## Na2Li2SeO (R3m): choosing the pressure to obtain a given lattice parameter c

For Na2Li2SeO (R3m), the aim is a lattice parameter c of 18.60 Å, within 0.07 Å, and the quantity to be varied is the pressure. The calculations were carried out at the PBEsol level in Quantum ESPRESSO. Calculations are, however, available only at 0, 3, 6 and 12 GPa, so the answer must be drawn from these settings alone.

Starting at 0 GPa, one obtains 19.22 Å. 3 GPa is the setting taken next. The reasoning is straightforward: the value is at present too high, and pressure usually shortens the lattice parameters. At 3 GPa the calculation gives 18.89 Å. Drawing a straight line through the two most recent results, one expects the target at roughly 5.6 GPa. At 6 GPa, the nearest available setting, the value is 18.58 Å. As this is within the tolerance of the target, the search is complete, having required three runs in all.